Here the task is to find, among 8 crystals of space group P3m1 that contain copper, a crystal with a degree of spin polarisation near the Fermi level of 29.22 %, within 2.00 %. The degree of spin polarisation near the Fermi level is calculated in SIESTA with PBE, candidate by candidate.

Earlier calculations give the mean nearest-neighbour distance of each candidate, as listed below.

```
candidate  mean nearest-neighbour distance (Å)
MnCuPt                                   2.629
CoCuPt                                   2.570
AlCoCu                                   2.510
CoNiCu2                                  2.485
NiCuPt                                   2.554
Al4CoCu3                                 2.573
Ni2CuIr3                                 2.582
Cu2PtRh                                  2.631
```

Earlier results for crystals of space group P3m1 that contain copper show that those with a larger mean nearest-neighbour distance mostly have a lower degree of spin polarisation near the Fermi level. This relation guides the choice among the candidates. For Ni2CuIr3, the first candidate, the calculated degree of spin polarisation near the Fermi level is 20.91 %. To raise the value, a crystal with a smaller mean nearest-neighbour distance is needed. CoCuPt, with 2.570 Å, gives 64.59 %. A straight line through the last two results puts the target at a mean nearest-neighbour distance of about 2.580 Å. Among the crystals left, Al4CoCu3 comes nearest, with 2.573 Å, and it gives 29.11 %. This crystal is therefore the one sought, and the search ends.